The goal is to find, among 13 crystals that contain titanium, a crystal with a mean nearest-neighbour distance of 2.24 Å. A deviation of 0.03 Å is accepted. The mean nearest-neighbour distance of each candidate is computed separately with MACE-MPA-0 in MACE.

Each candidate's mean atomic mass is already known. The table below shows these values.

```
candidate	structure	mean atomic mass (u)
Ti3Co7Mo3	R3m	65
Ba2TiSnO6	P4/mmm	54
Ti2Pb2P3Cl3	P-6m2	71
La2Ti2TeO5	P4/mmm	58
TiGe	zinc blende	60
Ba4Zr2HfTiO12	I4mm	58
TiV2WO8	Pm	38
ZrTiO4	I4_1/a	34
TiPdSi	P4/nmm	61
TiCdB2O6	R-3	28
La2ScTiO6	I4/m	47
ZrTiGe	P-62m	71
TiSi4C5	Imm2	22
```

Within crystals that contain titanium, the mean atomic masses and mean nearest-neighbour distances from earlier results mostly rise together. A higher mean atomic mass thus points to a larger mean nearest-neighbour distance. This guides which candidate is tried next.

The search begins with TiGe, which gives a mean nearest-neighbour distance of 2.56 Å.

This is too high. A crystal with a lower mean atomic mass is next: La2ScTiO6, with 47 u. It gives 2.11 Å.

A straight line through the last two results puts the target at a mean atomic mass of about 51 u. Of the crystals left, Ba2TiSnO6 comes nearest with 54 u, and it gives 2.20 Å.

The value is below the target. The next candidate needs a higher mean atomic mass. La2Ti2TeO5 has 58 u and gives 2.24 Å.

This is the crystal that was looked for. No further candidates need to be checked.